This search looks for the biaxial strain in the (001) plane at which the band gap of CsSnI2Br (P4/mmm) comes to 0.53 eV, to within 0.01 eV. LAK calculations, run in VASP 6.6.1. These calculations start from structures relaxed with r2SCAN. The grid of settings is fixed at -1.5, -0.75, 0, +0.75 and +1.5 %, so every run has to use one of these.

First run at 0 % gives 0.55 eV. Result too high, direction unknown. At -1.5 %: 0.45 eV. The target lies between the results at -1.5 % and 0 %. Next run at -0.75 %: 0.50 eV. The search ends without a match. The target of 0.53 eV falls between the results for -0.75 % and 0 %, two neighbouring settings, and both miss the tolerance. 0 % comes closest, with 0.55 eV. Linear interpolation puts the target near -0.30 %.